The question here is which of 11 crystals of three elements has an effective hole mass of 0.29 mₑ, within 0.06 mₑ. The effective hole mass is calculated one candidate at a time with rev-vdW-DF2 in VASP 6.6.1.

For each candidate, the minimum direct gap is already known from previous calculations. The values are:

| candidate | structure | minimum direct gap (eV) |
|---|---|---|
| WMoS4 | Pmma | 1.5 |
| GeSnS4 | P-3m1 | 1.0 |
| PbZrO3 | P4mm | 2.6 |
| SnPS3 | R-3 | 1.6 |
| Zr2Se3S | Cm | 0.3 |
| MoH3F3 | R3m | 2.9 |
| LiPO3 | R3m | 3.3 |
| PtSn4S10 | P-3m1 | 1.5 |
| PtSn2S6 | C2/m | 1.4 |
| MoSeS | Pm | 1.1 |
| Y2Ge2Te5 | P-3m1 | 0.9 |

The choice of candidates is guided by earlier results for crystals of three elements, in which a larger minimum direct gap mostly came with a larger effective hole mass. The search begins with PbZrO3. Its calculated effective hole mass is 0.59 mₑ. This is too high, so a crystal with a smaller minimum direct gap is next: SnPS3, whose minimum direct gap is 1.6 eV. It gives 0.70 mₑ. Against expectation, the result for SnPS3 is further off. The minimum direct gap is only a rough guide, and the search proceeds. Since the value is too high, the next candidate is GeSnS4, with a smaller minimum direct gap of 1.0 eV. Its result is 0.91 mₑ. Contrary to the rule of thumb, GeSnS4 lies further from the target than before. So the minimum direct gap does not decide alone, and we go on. To bring the value down, we go to a smaller minimum direct gap. The candidate Zr2Se3S, at 0.3 eV, gives 0.33 mₑ. This crystal is the one sought, and the search ends with four runs in total.